### Screening crystals of three elements by longitudinal speed of sound

Which of 8 crystals of three elements has a longitudinal speed of sound of 8.04 km/s, within 0.20 km/s? The longitudinal speed of sound is calculated with PET-MAD-S 1.6 in UPET for one candidate at a time.

Values of the mean nearest-neighbour distance for all candidates are available from earlier calculations and appear below.

```
candidate          mean nearest-neighbour distance (Å)
ZrSi3Ge4 (Cm)                                   2.4435
WMoO6 (P4/mmm)                                  1.8934
ScTiN2 (R-3m)                                   2.1598
NaCuAs (P6_3/mmc)                               2.6052
CdHg2Se3 (P3m1)                                 2.6701
AlW3C2 (P6_3/mmc)                               2.2306
Mg3Te2Se (Imm2)                                 2.6605
Ca4ZnBi (P4mm)                                  3.1803
```

Since earlier results for crystals of three elements show a larger mean nearest-neighbour distance mostly going with a lower longitudinal speed of sound, the candidates are chosen accordingly.

First comes AlW3C2, with a longitudinal speed of sound of 5.49 km/s.

Too low a result calls for a smaller mean nearest-neighbour distance, and WMoO6, with 1.8934 Å, gives 8.09 km/s.

Since this is within the tolerance of the target value, this crystal is the one that was looked for, found after two runs.